Tuning the volume per atom of Mo2TeSe2S (Pm) through the strain along [010] under uniaxial stress

The question is at what strain along [010] under uniaxial stress the volume per atom of Mo2TeSe2S (Pm) equals 21.113 Å³, give or take 0.020 Å³. Each run is a rev-vdW-DF2 calculation in Quantum ESPRESSO 7.5. Calculations can be done at -3, -2, -1 and 0 % and at no other setting.

At -2 %, the result is 20.862 Å³. The value so far is too low. Since stretching a crystal usually gives it more volume, the next setting to try is -1 %. It gives 20.987 Å³. The last two runs, joined by a straight line, point to about 0.0 %. So the next run is at 0 %, the nearest setting available, and it gives 21.109 Å³. This meets the target, and we stop.